## Choosing among crystals of the CsCl type by volume per atom

We have 11 crystals of the CsCl type. We look for one with a volume per atom of 12.8 Å³, within 0.7 Å³. Each candidate is calculated separately with LDA, using VASP. Each candidate comes with a known mean atomic mass, shown in the table.

\begin{tabular}{lr}
\hline
candidate & mean atomic mass (u) \\
\hline
LiSc & 25.95 \\
BaS & 84.70 \\
MnZn & 60.16 \\
NbSi & 60.50 \\
CuF & 41.27 \\
LiH & 3.97 \\
LaS & 85.48 \\
InRh & 108.86 \\
YRh & 95.91 \\
TiNi & 53.28 \\
RbGe & 79.05 \\
\hline
\end{tabular}

Earlier results for crystals of the CsCl type show that those with a higher mean atomic mass mostly have a larger volume per atom. We use this to choose the next candidate. For LaS, the first candidate, we get 21.3 Å³. We are too high. A crystal with a lower mean atomic mass should help. CuF has 41.27 u and gives 9.6 Å³. Draw a straight line through the last two points. It meets the target near a mean atomic mass of 53.36 u. The closest remaining candidate is TiNi (53.28 u). The result is 12.7 Å³. The search ends here, since this crystal is the one we looked for.